Using PBE+D3(BJ) in VASP, we search for the biaxial strain in the (0001) plane at which the in-plane stress of NiO2 (P-3m1) equals −4.06 GPa, give or take 0.40 GPa. Since calculations could be done at -1, -0.5, +0.5 and +1 % only, the question must be answered among these values.

We begin at +1 % and obtain 3.74 GPa. With the value too high, the relevant fact is that more stretching needs more tensile stress. Accordingly the next run uses −0.5 %, giving −1.97 GPa. Fitting a straight line to the last two runs puts the target at about −1.05 %. We take −1 %, as close as we can get, and find −3.99 GPa. We have thus reached −4.06 GPa within the tolerance, and the search finishes here.